Finding the biaxial strain in the (001) plane that gives SrSnO3 (P4/mbm) a target density

Runs with rigid-ion Morse in LAMMPS are used to find the biaxial strain in the (001) plane at which the density of SrSnO3 (P4/mbm) equals 6.18 g/cm³ within 0.01 g/cm³. Calculations are available only at the following settings: -0.8, 0, +0.8 and +1.6 %.

The search begins at 0 %, with a result of 6.31 g/cm³. So far the result is too high. It is known that stretching a crystal usually lowers its density. The search therefore continues with +0.8 % and obtains 6.24 g/cm³. A straight line through the last two runs reaches the target at about +1.49 %. The nearest available setting is +1.6 %, which gives 6.17 g/cm³. The search is complete, since the result now meets the target of 6.18 g/cm³ within the tolerance. It used three runs.